The task is to identify, among 10 phosphorus-doped crystals, a crystal whose gap between filled and empty levels equals 0.93 eV within 0.05 eV. Calculations are performed with r2SCAN in the unnamed plane-wave code for one candidate at a time.

For each candidate, the change in volume per atom is already known from previous calculations, as the table shows.

| candidate | crystal structure | defect | change in volume (%) |
|---|---|---|---|
| Ga4GeO8 | C2/m | P-doped, cell of 39 atoms | 2.25 |
| NiCN2 | Cmcm | P-doped, cell of 32 atoms | 4.11 |
| ZnGa2S4 | P-42m | P-doped, cell of 28 atoms | 0.79 |
| HfSn3S8 | R-3m | P-doped, cell of 48 atoms | 0.61 |
| K2SeS2 | Cmc2_1 | P-doped, cell of 30 atoms | 0.27 |
| LaVO4 | P2_1/c | P-doped, cell of 24 atoms | 5.53 |
| ZnGeO3 | R3c | P-doped, cell of 40 atoms | 4.49 |
| Cd3SeS2 | I-4m2 | P-doped, cell of 30 atoms | −0.74 |
| Mg2Zn2HgSe5 | I-4m2 | P-doped, cell of 50 atoms | −0.28 |
| MgSe | wurtzite | P-doped, cell of 48 atoms | −0.07 |

Since earlier results for phosphorus-doped crystals show a larger gap between filled and empty levels mostly accompanying a larger change in volume per atom, this relation serves as a guide in the search.

As the first candidate we take P-doped MgSe. Its gap between filled and empty levels comes out at 0.84 eV.

To raise the value toward the target, a crystal with a larger change in volume per atom is chosen next: P-doped K2SeS2, at 0.27 %, which gives 0.98 eV.

Since the value falls inside the tolerance, the search ends here with this crystal as the one sought.